Tuning the band gap of BaBr2 (Pnma) by thickness of a film with (001) faces

Target: a band gap of 4.75 eV for BaBr2 (Pnma), within 0.04 eV. Calculations with PBEsol+D3(BJ) in SIESTA search over thickness of a film with (001) faces. The structures used here were relaxed with r2SCAN in advance. The search is limited to runs at 4.9, 9.9, 14.8 and 19.7 Å.

Run one: 19.7 Å, with 4.61 eV. The first run sat at the edge of the settings and fell short. Only one side is left to try. 9.9 Å comes next and yields 4.93 eV. The target lies between the results at 9.9 Å and 19.7 Å, so 14.8 Å is next. It gives 4.73 eV. The result lies within tolerance, and the search is complete after three runs.